In this exercise we ask at which strain along [001] under uniaxial stress the minimum direct gap of KAuO2 (Cmcm) reaches 1.914 eV, within 0.010 eV. We answer it with PBE calculations in VASP 6.6.1. Only the settings -2, -1, 0, +1 and +2 % are open to us, so we work with these.

The first run, at 0 %, gives 1.842 eV. Too low so far. To see which way the value moves, we make a second run at +1 %, which gives 1.766 eV.

From the last two results, a straight line suggests about -0.9 %. So we try -1 %, the nearest available setting. The result is 1.915 eV. That is close enough to the target of 1.914 eV, and we can stop.